Calculations with r2SCAN, performed in VASP, are used to determine the strain along [100] under uniaxial stress at which Ge8TeSe5S2 (Pm) attains a minimum direct gap of 0.899 eV, to within 0.010 eV. Relaxation of the crystal structures was carried out in advance with rev-vdW-DF2. The set of settings at which calculations were possible is limited to -2, -1, 0, +1 and +2 %.

At 0 %, the initial run yields 0.830 eV. This falls below the target. A second calculation, at +2 %, is needed to determine the direction of change, and it gives 0.937 eV. The last two results, joined by a straight line, indicate a setting of about +1.3 %. The next run uses the closest available value, +1 %, and gives 0.894 eV. Since this agrees with the target of 0.899 eV to within the tolerance, the search concludes after three runs.